This section determines the pressure for which SnGeSiC (Pmm2) attains a Fermi velocity of 8.842 ×10⁵ m/s, to within 0.020 ×10⁵ m/s, using revPBE calculations in SIESTA 5.4.2. The geometries were taken from an earlier relaxation with PBEsol. For this question, the available settings are 0, 1.5, 3 and 4.5 GPa. Runs at any setting in between cannot be made.

Starting at 0 GPa, the calculation returns 8.631 ×10⁵ m/s. With the first run at an extreme setting and its value too low, all remaining choices lay on one side. Of these, 3 GPa was taken next. Its result was 8.888 ×10⁵ m/s. With the target somewhere between the values at 0 GPa and 3 GPa, the search continues at 1.5 GPa, where the result is 8.771 ×10⁵ m/s. The target of 8.842 ×10⁵ m/s lies between the results for 1.5 GPa and 3 GPa, which are neighbouring settings, yet neither result falls within the tolerance. The closest is 3 GPa, with 8.888 ×10⁵ m/s. A straight line between the two results reaches the target at about 2.4 GPa.